PBE+D3(BJ) calculations in GPAW locate the biaxial strain in the (0001) plane that gives Ga8TeSe7 (P3m1) a density of 5.140 g/cm³, within 0.009 g/cm³. The available runs cover -2.4, -1.6, -0.8 and 0 % and no settings in between.

We start at -1.6 % and obtain 5.200 g/cm³.

The current result is too high, and stretching a crystal usually lowers its density. The search therefore tries -0.8 % next and obtains 5.141 g/cm³. The result lies within the tolerance, which ends the search after two runs.